### Tantalum-doped crystals that contain germanium: search for a crystal with the required change in volume per atom

Calculations with PBEsol in GPAW 26.7.0 were run one candidate at a time to find which of 10 tantalum-doped crystals that contain germanium gives a change in volume per atom of -0.62 % within 0.10 %. From earlier calculations, the distance to the site's neighbours was available for every candidate:

```
candidate  crystal structure                      defect  mean distance to neighbours (Å)
SiGe                    Pmma  Ta-doped, cell of 32 atoms                             2.51
Si2GeSnO8               Immm  Ta-doped, cell of 48 atoms                             1.99
SrPd2Ge2              I4/mmm  Ta-doped, cell of 25 atoms                             3.35
GeSnO4               P-42_1m  Ta-doped, cell of 24 atoms                             2.01
HfGeO4                Pmn2_1  Ta-doped, cell of 24 atoms                             2.01
ZrPtGe          half-Heusler  Ta-doped, cell of 24 atoms                             2.58
MoSiGe                  I4mm  Ta-doped, cell of 27 atoms                             2.68
Zr5Ge3              P6_3/mcm  Ta-doped, cell of 32 atoms                             3.19
Si2Ge3Sn                Imm2  Ta-doped, cell of 30 atoms                             2.54
SiGe2Sn                 P3m1  Ta-doped, cell of 36 atoms                             2.49
```

For tantalum-doped crystals that contain germanium, earlier results indicated that the change in volume per atom was mostly smaller where the distance to the site's neighbours was larger. The search made use of this.

The search started with Ta-doped SrPd2Ge2, which gave -4.10 %.

Since the value fell short of the target, Ta-doped SiGe2Sn was chosen for its smaller distance to the site's neighbours of 2.49 Å. The result was -0.69 %.

This crystal fulfilled the target, -0.62 %, and the search ended after two runs.